Calculations with HSE06@PBE in GPAW were used to establish at which pressure the minimum direct gap of SrCl2 (fluorite) comes to 6.820 eV, with a tolerance of 0.004 eV. All structures were relaxed beforehand with PBEsol, and these geometries were kept for the present calculations. No settings other than 0, 1.5, 3 and 4.5 GPa are accessible in the calculations.

At 0 GPa, the first calculation yielded 6.847 eV. The first run was made at the extreme end of the available settings, and its result was too high. Only settings on one side therefore remain, and 3 GPa was taken next. It gave 6.788 eV. From a straight line through the last two points, the target is expected at approximately 1.4 GPa, so the nearest available setting, 1.5 GPa, was used next, giving 6.817 eV. The required value of 6.820 eV is reproduced within the tolerance. No further settings were tried.

The runs are summarised below in chronological order.

\begin{tabular}{lr}
\hline
pressure (GPa) & minimum direct gap (eV) \\
\hline
0 & 6.847 \\
3 & 6.788 \\
1.5 & 6.817 \\
\hline
\end{tabular}